**Tuning the volume per atom of GdScO3 (Pnma) through the strain along [010] under uniaxial stress**

Using VASP with PBEsol, we search for the strain along [010] under uniaxial stress at which the volume per atom of GdScO3 (Pnma) comes to 12.389 Å³ within 0.007 Å³. The choice is restricted to the settings -0.8, 0, +0.8 and +1.6 %, since runs are possible at these values only.

The search begins at 0 %, with a result of 12.347 Å³. It is well established that stretching a crystal usually gives it more volume. With the current value too low, the sensible next choice is +0.8 %, and it yields 12.392 Å³. This meets the tolerance, and the search ends here, having taken two runs in total.